At which biaxial strain in the (0001) plane does the in-plane stress of SiO2 (P6_222) reach -2.87 GPa, within 0.30 GPa? We answer this with calculations using PBE in VASP. Runs are available at -2, -1, +1 and +2 % and at no other settings.

We start at -1 % and get -1.43 GPa.

A value that is too high can be corrected with some basic physics: more stretching needs more tensile stress. So we move to -2 %. This gives -2.87 GPa.

This lies within the tolerance, so we are done.